The study seeks the biaxial strain in the (0001) plane at which WMoTe2Se2 (P3m1) has a band gap of 0.25 eV, within 0.02 eV. We run rev-vdW-DF2 in VASP to find it. Runs are available at -1.5, 0, +1.5 and +3 % and at no other setting.

The first run, at +1.5 %, gives 0.46 eV. The value lies above the target. With only one run, the direction is unclear, so a second run at 0 % follows and gives 0.51 eV. The last change takes the value away from the target, so we calculate at +3 %, on the other side, and get 0.26 eV. This is within the tolerance, so the search ends.

We collect all runs in the following table, in the order in which they are made.

```json
[
  {"strain (%)": 1.5, "band gap (eV)": 0.46},
  {"strain (%)": 0, "band gap (eV)": 0.51},
  {"strain (%)": 3, "band gap (eV)": 0.26}
]
```